For MgSiO3 (R3c), we want a uniaxial stress of -5.05 GPa (within 0.80 GPa) and ask which strain along [0001] under uniaxial stress gives it. Calculations with rigid-ion Morse in LAMMPS 22 Jul 2025 were used to find out. Only the settings -3, -1.5, +1.5 and +3 % were possible for the runs.

We started at +3 % and got 7.52 GPa. Our current value is too high. From physics we expect that more stretching needs more tensile stress. Following that, we chose +1.5 %, and it gave 4.12 GPa. A linear estimate based on the last two runs gives about -2.5 %. We ran -3 %, as close to that as possible, and obtained -9.41 GPa. The linear estimate from the last two runs is about -1.5 %. We used -1.5 %, the nearest available setting, which gives -4.52 GPa. We stopped here, since this result is within the tolerance. In total the search took four runs.

For reference, the following table collects every run described above in the order they were done.

| strain (%) | uniaxial stress (GPa) |
|---|---|
| 3 | 7.52 |
| 1.5 | 4.12 |
| -3 | -9.41 |
| -1.5 | -4.52 |